This section determines the thickness of a film with (111) faces that brings the work function of Al3Cu (Cu3Au type) to 3.868 eV within 0.010 eV. The calculations use PBEsol in SIESTA 5.4.2. The calculations cover only the settings 4.5, 6.7, 9 and 11.2 Å.

A first calculation at 9 Å returns 3.922 eV.

The result lies above the target. Since a single run does not show the direction, we try 6.7 Å next and obtain 4.025 eV.

The last run lies further from the target than the one before, so we cross to 11.2 Å. It returns 3.870 eV.

The value falls within the tolerance, which concludes the search.